## The change in volume per atom of molybdenum-doped crystals and a search for a target value

We have 9 molybdenum-doped crystals to choose from. We want one with a change in volume per atom of 1.49 %, give or take 0.10 %. Each candidate is calculated in turn with rVV10 in the unnamed code.

We already know the distance to the site's neighbours of each candidate from earlier calculations:

| candidate | crystal structure | defect | mean distance to neighbours (Å) |
|---|---|---|---|
| NiSi2 | fluorite | Mo-doped, cell of 48 atoms | 2.48 |
| HgSe | P3_221 | Mo-doped, cell of 24 atoms | 2.60 |
| NbWSe4 | P-6m2 | Mo-doped, cell of 24 atoms | 2.59 |
| TiSe2 | CdI2 type | Mo-doped, cell of 27 atoms | 2.60 |
| Sb2S3 | Pnma | Mo-doped, cell of 40 atoms | 2.50 |
| InSe | P6_3/mmc | Mo-doped, cell of 32 atoms | 2.71 |
| NbS3 | P-1 | Mo-doped, cell of 32 atoms | 2.55 |
| ZrS2 | CdI2 type | Mo-doped, cell of 27 atoms | 2.51 |
| GeBi2Te4 | R-3m | Mo-doped, cell of 28 atoms | 2.90 |

We can lean on earlier results for molybdenum-doped crystals. In those, crystals with a larger distance to the site's neighbours mostly had a smaller change in volume per atom. The choice follows this trend.

Our first calculation is for Mo-doped InSe. It gives -3.32 %. Too low. The next candidate should have a smaller distance to the site's neighbours. We choose Mo-doped NiSi2, whose distance to the site's neighbours is 2.48 Å, and get 1.49 %. The search is over after two runs: this crystal is the one we were looking for.